Finding the biaxial strain in its plane that gives WMoSe4 (single layer) a target band gap

For WMoSe4 (single layer), we look for the biaxial strain in its plane giving a band gap of 1.576 eV, accepting results within 0.009 eV. The calculations use GFN1-xTB in tblite. No intermediate settings are available, as runs are limited to -0.5, 0, +0.5 and +1 %.

A first calculation at 0 % returns 1.642 eV. Too high. A single run cannot indicate the direction of change, so we try +0.5 % next, which gives 1.577 eV. That is within the tolerance of the target value, and no further runs are needed.